Tuning the minimum direct gap of Al4GaInP6 (C222) through the strain along [010] under uniaxial stress

I wanted to find the strain along [010] under uniaxial stress at which Al4GaInP6 (C222) has a minimum direct gap of 1.45 eV (tolerance 0.01 eV), so I ran ABINIT with PBEsol at several settings. I can't choose the setting freely. The runs can be done at -1.5, -0.75, 0, +0.75 and +1.5 % and at no other values.

The first calculation was at -1.5 %. It came out at 1.53 eV. The value from my first run was too high, and that run had used the last setting available in that direction. That left one side only, so I tried -0.75 % and got 1.51 eV. A linear estimate from the two latest runs gives about +1.50 %. The nearest available setting is +1.5 %, and there the result was 1.42 eV. Following a straight line through the last two results, I expected the target near +0.75 %. So I tried +0.75 %, the nearest setting, and got 1.45 eV. Close enough to the target, so I stopped here.

Below are all the runs I just described, in the order I made them.

| strain (%) | minimum direct gap (eV) |
|---|---|
| -1.5 | 1.53 |
| -0.75 | 1.51 |
| 1.5 | 1.42 |
| 0.75 | 1.45 |